### Screen of crystals that contain tin by Young's modulus

This section looks for a crystal among 9 crystals that contain tin whose Young's modulus is 99 GPa, within 8 GPa. Candidates are calculated one after another with GFN1-xTB in tblite 0.8.0. For each candidate, the volume per atom is already known from earlier calculations:

| candidate | structure | volume per atom (Å³) |
|---|---|---|
| Si2Ge3Sn | Cc | 24.41 |
| Si5SnN8 | I-4 | 10.91 |
| Si4SnC5 | Imm2 | 11.61 |
| Pt7Sn | Fm-3m | 16.64 |
| Si5SnC6 | R3 | 11.57 |
| Si3Sn | C2/m | 23.90 |
| GeSnC14 | P-42m | 7.30 |
| Si9Sn | I-4 | 22.70 |
| Si5SnC2 | Amm2 | 16.54 |

Within crystals that contain tin, earlier results point to a lower Young's modulus for those with a larger volume per atom, in most cases. This serves as a guide in the search.

Starting with Si4SnC5, the calculation gives 301 GPa. With the result too high, Pt7Sn follows, having a larger volume per atom of 16.64 Å³. It gives 39 GPa. The last two results, joined by a straight line, point to a volume per atom near 15.49 Å³. Next is Si5SnC2, whose volume per atom of 16.54 Å³ is the closest remaining. The result is 102 GPa. That makes it the crystal sought, and the search stops after three runs.